Finding the wanted maximum instantaneous d-shell moment among crystals of space group P4/mmm that contain nickel

You want to know which of 11 crystals of space group P4/mmm that contain nickel comes to a maximum instantaneous d-shell moment of 2.6 μB, give or take 0.1 μB. I work through them one at a time with PBEsol+DMFT in w2dynamics 1.1.5 on the bands of Quantum ESPRESSO 7.5. Before these calculations, r2SCAN serves to relax the crystal structures. The calculations assume a paramagnet at 600 K. Here is the maximum lasting d-shell moment for each candidate, as known from earlier calculations.

```
candidate  max. lasting moment of a d shell (μB)
Mn4In5Ni                                     3.6
AlNi2Cu                                      0.0
YAl2Ni                                       0.1
Mn4Al5Ni                                     2.5
SrNi3O4                                      1.8
Mn4Ga5Ni                                     2.8
InNi2Au                                      0.1
AlNiCu2                                      0.1
FeNi2Pt                                      2.7
NiIrSi4                                      0.0
NbAl5Ni4                                     0.1
```

The choice follows a trend from earlier results for crystals of space group P4/mmm that contain nickel: a larger maximum lasting d-shell moment mostly comes with a larger maximum instantaneous d-shell moment.

The first candidate is Mn4Ga5Ni, with a maximum instantaneous d-shell moment of 3.2 μB. Since the result lies above the target, I pick SrNi3O4, whose maximum lasting d-shell moment is smaller at 1.8 μB. It gives 1.9 μB. A linear estimate places the target at a maximum lasting d-shell moment near 2.3 μB. Among the remaining crystals, Mn4Al5Ni with 2.5 μB is closest. It gives 3.0 μB. The search stops here. Going by the results and the rule that guides the search, the crystal we want has a maximum lasting d-shell moment from 1.8 μB to 2.5 μB. No remaining candidate falls there, and the nearest value I find is 3.0 μB, for Mn4Al5Ni.